# A search of crystals of space group P3m1 for a chosen maximum zone-centre phonon frequency without LO shift

A maximum zone-centre phonon frequency without LO shift of 322 cm⁻¹, within 20 cm⁻¹, is sought among 11 crystals of space group P3m1. The maximum zone-centre phonon frequency without LO shift of each candidate is obtained separately from a PBEsol calculation in the unnamed code.

Values of the volume per atom from earlier calculations are available for all candidates and are shown below.

| candidate | volume per atom (Å³) |
|---|---|
| Ca3SiS | 27.28 |
| Zn2CdSe3 | 24.20 |
| Zn2Cd2TeSe2S | 25.66 |
| MgZnCd2S4 | 22.76 |
| ZrSi5C6 | 11.21 |
| ZrAl2W3C2 | 13.86 |
| Al3Ga2InAs6 | 23.62 |
| TiNbMo2N4 | 9.92 |
| Nb2W2CN3 | 10.38 |
| Zr3HfAl2C2 | 16.82 |
| ZnCdHgTe3 | 32.14 |

Earlier results for crystals of space group P3m1 show that those with a larger volume per atom mostly have a lower maximum zone-centre phonon frequency without LO shift, and this guides the choice of candidates. The first candidate is Nb2W2CN3, with a calculated maximum zone-centre phonon frequency without LO shift of 717 cm⁻¹. That is too high, so a crystal with a larger volume per atom is chosen next: Al3Ga2InAs6, whose volume per atom is 23.62 Å³. It gives 372 cm⁻¹. A straight line through the last two results puts the target at a volume per atom of about 25.54 Å³. Of the candidates left, Zn2Cd2TeSe2S comes nearest, at 25.66 Å³, and gives 304 cm⁻¹. With this the result falls inside the tolerance, which identifies the crystal that was looked for.